Search over pressure for Au2S (Pn-3m): the band gap should come to 1.715 eV within 0.010 eV. Calculations: PBEsol, GPAW. Runs are limited to 0, 1.5, 3 and 6 GPa.

First run at 0 GPa: 2.007 eV. With the first run at one end of the range and its value too high, there is only one direction left to search. 3 GPa comes next and yields 1.849 eV. The last two points put the target near 5.5 GPa on a straight line. Run at 6 GPa, the nearest available, gives 1.709 eV. This is within the tolerance, so the search ends.